The volume per atom of Mg3Cd4HgSe8 (Pm) should come to 27.41 Å³, within 0.03 Å³. Runs with revPBE+D3 in SIESTA search for the biaxial strain in the (010) plane that gives it. We can run at -2, -1, 0, +1 and +2 % only.

At 0 %, the first run gives 27.31 Å³.

The current result is too low. This points to +1 %, because stretching a crystal usually gives it more volume, and the run at +1 % gives 27.48 Å³.

The search ends without a match. Of 0 % and +1 %, whose results enclose the target 27.41 Å³, +1 % is closer with 27.48 Å³, but still outside tolerance. A linear estimate places the target at about +0.6 %.